Search among crystals that contain molybdenum for a target mean nearest-neighbour distance

We require a crystal, from 10 crystals that contain molybdenum, whose mean nearest-neighbour distance is 2.753 Å (tolerance 0.020 Å). Each candidate is calculated in turn with SIESTA 5.4.2 at the PBE level. The mean atomic mass of each candidate is already known and is listed below.

| candidate | structure | mean atomic mass (u) |
|---|---|---|
| TiMo3N4 | P-3m1 | 49 |
| TaMoN | P3m1 | 97 |
| W2MoS9 | Cmmm | 63 |
| CrMoN2 | P-3m1 | 44 |
| WMo | Cmme | 140 |
| MnMo | Cmmm | 75 |
| Hf3MoSi4 | Pm | 93 |
| Ti2Mo2C3 | R3m | 46 |
| NbMoCN | P4/mmm | 54 |
| Hg7Mo | Fm-3m | 188 |

For crystals that contain molybdenum, previous results indicate that the mean nearest-neighbour distance is mostly larger where the mean atomic mass is higher. The choice of the next candidate follows this trend.

1. The first candidate is Hf3MoSi4, with a mean nearest-neighbour distance of 2.568 Å.
2. Next comes WMo, chosen for its higher mean atomic mass of 140 u because the last result was too low, and it yields 2.746 Å.

The result lies within tolerance of the target of 2.753 Å, so the search closes with this crystal.